There are 8 copper-doped crystals to choose from. We want one whose change in volume per atom is -3.225 %, within 0.060 %, and we calculate one candidate at a time with PET-OMat-S+D3(BJ) in UPET. The distance to the site's neighbours of each candidate has been calculated before. These results are collected below.

| candidate | crystal structure | defect | mean distance to neighbours (Å) |
|---|---|---|---|
| Rb2MnS2 | Ibam | Cu-doped, cell of 30 atoms | 2.40 |
| NaMgSb | P4/nmm | Cu-doped, cell of 24 atoms | 3.13 |
| MgZnH4O4 | C2/m | Cu-doped, cell of 40 atoms | 2.13 |
| Mg3ZnO4 | Pm-3m | Cu-doped, cell of 32 atoms | 2.14 |
| ScZnAlO4 | R3m | Cu-doped, cell of 28 atoms | 1.98 |
| MgZnGeO4 | Imma | Cu-doped, cell of 28 atoms | 2.09 |
| KNiF3 | cubic perovskite | Cu-doped, cell of 30 atoms | 2.03 |
| Zn3In2S6 | P3m1 | Cu-doped, cell of 33 atoms | 2.29 |

In earlier results for copper-doped crystals, crystals with a larger distance to the site's neighbours mostly show a smaller change in volume per atom. The choice of candidate follows this trend. The first candidate is Cu-doped ScZnAlO4, which gives -0.257 %. The value is above the target. We therefore choose Cu-doped NaMgSb, which has a larger distance to the site's neighbours of 3.13 Å, and obtain -3.230 %. That is close enough to -3.225 %, and the search ends with this crystal.